### Searching among crystals of space group C2/m for a crystal with a set formation energy

Which of 17 crystals of space group C2/m has a formation energy of −1.04 eV/atom, within 0.09 eV/atom? I calculate the formation energy with PBE in VASP 6.6.1, one candidate at a time. The table gives the mean nearest-neighbour distance of each candidate, taken from earlier calculations.

| candidate | mean nearest-neighbour distance (Å) |
|---|---|
| TiInN2 | 2.154 |
| CuCrO2 | 1.898 |
| Sc4GeO8 | 1.990 |
| Mn4AlGaP4 | 2.360 |
| Cr2CuS4 | 2.318 |
| Sr2LaTaP4 | 2.746 |
| Pb2BiSbS6 | 2.650 |
| Na4PdPtAs4 | 2.735 |
| CaZrPd4P4 | 2.449 |
| Sc3AlIn2N6 | 2.189 |
| Mg2Cu3O5 | 1.999 |
| Ni4Pt3 | 2.534 |
| MnCdS2 | 2.638 |
| ZrTa4C5 | 2.235 |
| AlCuIr | 2.524 |
| Ba2TiRuO6 | 2.143 |
| Pb2AsPS6 | 2.466 |

For crystals of space group C2/m, earlier results link a larger mean nearest-neighbour distance to a higher formation energy in most cases. I pick candidates with this in mind.

The first candidate is Ni4Pt3, with a formation energy of −0.03 eV/atom.

Too high, so I move to a smaller mean nearest-neighbour distance and pick Sc3AlIn2N6 (2.189 Å). The result is −0.96 eV/atom.

The result lies within the tolerance, so this crystal is the one sought.